This search asks which of 10 crystals with the rock-salt structure has a product of resistivity and mean free path of 5.822 ×10⁻¹⁶ Ω m² to within 1.000 ×10⁻¹⁶ Ω m². Candidates are calculated one by one with PBE, using FLEUR. We took the structures as relaxed with PBEsol and did not relax them again. From earlier calculations, the candidates have the following Fermi velocities.

```
candidate  mean Fermi velocity (×10⁵ m/s)
TiN                                   7.2
NiI                                   6.2
ZrN                                  10.3
TiSi                                  3.5
NbC                                   8.2
ZrC                                   5.6
NiH                                   4.3
TaC                                   9.7
LaS                                   7.1
ScS                                   7.4
```

In earlier results for crystals with the rock-salt structure, a higher Fermi velocity usually came with a smaller product of resistivity and mean free path. The search makes use of this.

Our first choice is NbC, with a result of 7.043 ×10⁻¹⁶ Ω m². This is too high, so we go to a crystal with a higher Fermi velocity: TaC, whose Fermi velocity is 9.7 ×10⁵ m/s. It gives 6.931 ×10⁻¹⁶ Ω m². Too high, so we pick a higher Fermi velocity. For ZrN, with 10.3 ×10⁵ m/s, we get 6.542 ×10⁻¹⁶ Ω m². This is the crystal we were after, which ends the search after three runs.